Selecting one of the crystals of space group Pm that contain boron by mean nearest-neighbour distance

I looked among 11 crystals of space group Pm that contain boron for a mean nearest-neighbour distance of 2.134 Å, within 0.020 Å. The mean nearest-neighbour distance was calculated for one candidate after another, with PET-OMat-S in UPET. Below, each candidate is listed with its known mean atomic mass.

```
candidate  mean atomic mass (u)
Sc2AlBN4                     23
In3BN4                       51
Al2GaBP4                     32
AlFe3AuB7                    39
In3BSb4                     105
Al4Ga3BN8                    27
In3BP4                       60
ZrHf2BCN                     81
In3BAs4                      82
AlB5As6                      44
Zr3VB4                       46
```

For crystals of space group Pm that contain boron, earlier results indicate that a higher mean atomic mass mostly goes with a larger mean nearest-neighbour distance, and I chose the candidates with this in mind.

The first candidate is ZrHf2BCN, and its mean nearest-neighbour distance comes out as 2.319 Å.

Since the result is too high, the next candidate has a lower mean atomic mass. I chose In3BP4 (60 u), which gives 2.281 Å.

The result lies above the target, so the next candidate was AlB5As6, with a lower mean atomic mass of 44 u. Its result is 2.112 Å.

A straight line through the last two results puts the target at a mean atomic mass of about 46 u. Of the remaining candidates, Zr3VB4 comes closest (46 u), and it gives 2.121 Å.

I therefore take this crystal as the answer to the search, after four runs in total.